We have been working through 10 crystals of space group P-3m1 that contain nitrogen to find one with a transverse speed of sound of 2.9 km/s, within 0.1 km/s, by calculating the transverse speed of sound of each candidate in turn with MACE-MPA-0 in MACE. As a starting point, the volume per atom of each candidate, obtained in earlier calculations, is given in the table below.

```
candidate  volume per atom (Å³)
Sc5InN6                    11.8
HfNb2CN2                   11.4
Sc2AlN3                    10.5
Zr2HfN3                    12.0
TiNbN2                     10.4
Zr2CN4                     12.8
NbMoN2                     10.5
Zr4Nb2CN5                  11.8
ScIn2N3                    12.5
Hf2TiC2N                   11.5
```

Since earlier work on crystals of space group P-3m1 that contain nitrogen found that a larger volume per atom usually accompanies a lower transverse speed of sound, the candidates were chosen with this in mind.

1. Our starting point was TiNbN2, for which the calculation gave 4.9 km/s.
2. Since the value lay above the target, the next candidate was ScIn2N3, which has a larger volume per atom of 12.5 Å³, and its calculation returned 3.7 km/s.
3. The result was too high. We therefore chose a candidate with a larger volume per atom, Zr2CN4 with 12.8 Å³, and obtained 2.9 km/s.

That matches the target of 2.9 km/s, and the search was complete.